The task: among 8 crystals that contain silver, find one with a band gap of 0.4 eV, within 0.1 eV. Each candidate is calculated in turn with optB88-vdW in Quantum ESPRESSO. Each crystal structure was first relaxed with r2SCAN, then used in these calculations.

We already have the mean atomic mass for all candidates:

| candidate | structure | mean atomic mass (u) |
|---|---|---|
| ZnAg2GeTe4 | I-4 | 108.0 |
| Ag3SBr | Fmm2 | 87.1 |
| GaAg2BS4 | I-4 | 53.1 |
| GaAg2BSe2S2 | C2 | 64.8 |
| Ag3Ir3W4Mo2 | Pm | 152.3 |
| ZnAgAuGeTe4 | I-4 | 119.2 |
| Ag3SBr | R32 | 87.1 |
| Ag3SBr | R3 | 87.1 |

Earlier results for crystals that contain silver show a trend. Those with a higher mean atomic mass mostly have a smaller band gap. This guides the choice.

1. For GaAg2BS4, the first candidate, the calculation gives 1.6 eV.
2. Above target, so the search turns to a higher mean atomic mass. ZnAgAuGeTe4 has 119.2 u and gives 0.0 eV.
3. Next comes a linear estimate: a mean atomic mass of about 102.7 u. That points to ZnAg2GeTe4, whose mean atomic mass is 108.0 u. It gives 0.0 eV.
4. That is too low. So a crystal with a lower mean atomic mass comes next: Ag3SBr (Fmm2), whose mean atomic mass is 87.1 u. It gives 0.4 eV.

Close enough. This is the crystal with a result near 0.4 eV, and no more candidates are needed.